**Locating, among crystals that contain magnesium, a crystal of given maximum zone-centre phonon frequency without LO shift**

Among 16 crystals that contain magnesium, I looked for one with a maximum zone-centre phonon frequency without LO shift of 398.1 cm⁻¹ within 20.0 cm⁻¹, calculating the maximum zone-centre phonon frequency without LO shift with PBEsol in the unnamed code for one candidate at a time.

The volume per atom of every candidate is known from earlier calculations and is given in the following table.

```
candidate            volume per atom (Å³)
MgGa3 (Cu3Au type)                  17.71
Mg2GeSnO6 (C2/m)                    10.05
MgZnCuO3 (P3m1)                     11.59
MgTiCo6C2 (P4/mmm)                  10.26
MgTiN2 (R-3m)                        9.67
MgZr2N3Cl (P4/mmm)                  13.53
Mg2HfSiO6 (R3)                       9.96
Mg2Cd3Te5 (R3m)                     33.85
Mg3Te2Se (I-4m2)                    30.79
Mg2Zn3CdO6 (R3)                     12.44
MgTe (wurtzite)                     33.38
MgZnCdO3 (Cm)                       13.08
Mg2SiSnN4 (I-4)                     12.21
Mg2ZnCdSe4 (P4/mmm)                 20.42
MgHfSi (P6_3/mmc)                   17.33
Mg3Mn (Cu3Au type)                  19.18
```

For crystals that contain magnesium, previous results indicate that the maximum zone-centre phonon frequency without LO shift is mostly lower when the volume per atom is larger. This guided my selection.

The first candidate was Mg2GeSnO6, for which I obtained a maximum zone-centre phonon frequency without LO shift of 688.8 cm⁻¹. The result lies above the target, which calls for a larger volume per atom. I took Mg2ZnCdSe4, at 20.42 Å³, and its calculation gave 212.0 cm⁻¹. A straight line through the last two results puts the target at a volume per atom of about 16.37 Å³. Of the remaining candidates, MgHfSi comes closest, at 17.33 Å³, and it gave 399.6 cm⁻¹. This matches the target of 398.1 cm⁻¹ within the tolerance, so the search ended here after three runs.